The aim of this part of the work was to locate the strain along [0001] under uniaxial stress for which the volume per atom of CoNiSi4 (R-3m) equals 13.263 Å³ within a tolerance of 0.020 Å³. The calculations were carried out with MACE-MPA-0 in MACE. Since runs are possible only at 0, +1.5, +3 and +4.5 %, the answer is restricted to these values.

At 0 %, the initial run gives 13.138 Å³. It is known that stretching a crystal usually gives it more volume. As the current result was too low, this pointed to +3 % as the next setting, and the run there gave 13.309 Å³. The straight line defined by the last two results crosses the target at approximately +2.2 %, so the next run was made at +1.5 %, the nearest available setting. It yields 13.222 Å³. The search closed without success. Of the two adjacent settings +1.5 % and +3 %, whose results enclose the target of 13.263 Å³, +1.5 % comes nearer with 13.222 Å³, but still lies outside the tolerance, as does the other. Interpolating linearly between them gives about +2.2 % for the target.

The runs described above are summarized in the following table in the sequence in which they were made.

```
strain (%)  volume per atom (Å³)
0                         13.138
3                         13.309
1.5                       13.222
```